Here the aim is to adjust the strain along [110] under uniaxial stress until the volume per atom of AlCu (P4/mmm) comes within 0.004 Å³ of 12.991 Å³. Each run is a calculation with PBEsol in VASP 6.6.1. The calculations can be carried out only at the following settings: -2.25, -1.5, -0.75 and 0 %.

The first run, at 0 %, gives 13.076 Å³.

The value so far is too high. We know that stretching a crystal usually gives it more volume, so the next setting to try is −1.5 %. It gives 13.022 Å³.

A straight line through the last two results reaches the target at about −2.36 %. The nearest available setting is −2.25 %, which gives 12.990 Å³.

The value agrees with the target of 12.991 Å³ within the tolerance, which concludes the search after three runs.